## Screening films that contain cadmium for a target electron affinity

We look among 9 films that contain cadmium for one with an electron affinity of 4.38 eV, within 0.02 eV. The electron affinity is calculated for one candidate at a time, with PBE in VASP. Known values of band gap from earlier calculations:

```
candidate,crystal structure,film,band gap (eV)
Zn2CdSe3(010),Imm2,12.5 Å,1.4
Cd2AsCl(11-20),P3m1,9.0 Å,0.8
CdSe(110),zinc blende,8.7 Å,1.4
MgCd2SeS2(11-20),P3m1,8.4 Å,2.0
Zn3Cd2SeS4(11-20),R3m,6.0 Å,2.1
CdHgSeS(11-20),P3m1,4.3 Å,1.8
ZnCd2SeS2(11-20),P3m1,4.1 Å,2.2
ZnCdTe2(11-20),P3m1,6.7 Å,1.9
CdHg2Te2S(11-20),P3m1,6.8 Å,1.0
```

This trend holds for films that contain cadmium in earlier results: a larger band gap mostly means a smaller electron affinity. It guides the next choice.

First, ZnCdTe2(11-20): the electron affinity is 3.60 eV. Since this is too low, a crystal with a smaller band gap is taken next: Cd2AsCl(11-20), with a band gap of 0.8 eV, which gives 4.36 eV. This crystal is the one sought, and the search stops.